Here we search for the strain along [010] under uniaxial stress that gives KHf2BiO6 (Pmm2) a transverse strain of 0.455 %, with a tolerance of 0.080 %, by running r2SCAN calculations in VASP. Runs are available at -3, -1.5, +1.5 and +3 % and at no other settings.

Our starting point is +1.5 %, which gives -0.389 %. A value that is too low can be corrected with some basic physics: a crystal that is stretched in one direction usually shrinks across it. So we move to -3 %. This gives 0.906 %. Drawing a straight line through the last two results, we expect the target near -1.4 %. We run at -1.5 %, the closest setting we can use, and get 0.422 %. That result is close enough to 0.455 %, and we can stop.